Among 10 crystals of the Cu3Au type, we search for one with a minimum optical phonon frequency of 136.65 cm⁻¹ within 3.00 cm⁻¹, calculating each candidate separately with SevenNet-0 in SevenNet 0.13.0. Here are the candidates together with their mean nearest-neighbour distance, taken from earlier calculations.

```
candidate,mean nearest-neighbour distance (Å)
CrPt3,2.77
Co3Mo,2.54
HfAg3,2.97
TiCu3,2.61
TaRh3,2.76
TaCd3,3.05
Al3Mo,2.79
TaIr3,2.78
TaCo3,2.57
Ni3Pt,2.58
```

Among crystals of the Cu3Au type, earlier results show that the minimum optical phonon frequency is mostly lower where the mean nearest-neighbour distance is larger. This rule guides the search.

To start, we take Ni3Pt, which gives 126.52 cm⁻¹. Too low, then. Next is Co3Mo, whose mean nearest-neighbour distance of 2.54 Å is smaller, and it yields 138.12 cm⁻¹. This is the crystal we were looking for, so the search ends.